## Screening crystals of space group C2/c for a target minimum optical phonon frequency

Among 10 crystals of space group C2/c, a crystal is sought whose minimum optical phonon frequency lies within 4.00 cm⁻¹ of 74.43 cm⁻¹. The minimum optical phonon frequency is obtained candidate by candidate from MACE-MPA-0 calculations in MACE 0.3.16. Earlier calculations give the following values of the bulk modulus for the candidates.

```
candidate  bulk modulus (GPa)
NiPd3                   159.6
NaSbO2                   36.9
LiZn2O3                 118.0
AlCuSi2O6                58.2
TaNbH2O6                 59.2
Ti3CN2                  284.2
HfSi2O6                  94.6
Fe4B3                   223.0
PtP2                    158.9
NaFeSn2O6                71.3
```

For crystals of space group C2/c, a higher bulk modulus has mostly been accompanied by a higher minimum optical phonon frequency in earlier results. This relation is used to direct the search. The first candidate is HfSi2O6, whose minimum optical phonon frequency comes out as 97.64 cm⁻¹. As the value is too high, the search moved to a lower bulk modulus, taking AlCuSi2O6 (58.2 GPa). The outcome was 26.11 cm⁻¹. A straight line through the last two results places the target at a bulk modulus of about 82.8 GPa. Of the remaining candidates, NaFeSn2O6 comes nearest, at 71.3 GPa, and it gave 74.31 cm⁻¹. The result matches the target of 74.43 cm⁻¹, so this is the crystal that was looked for.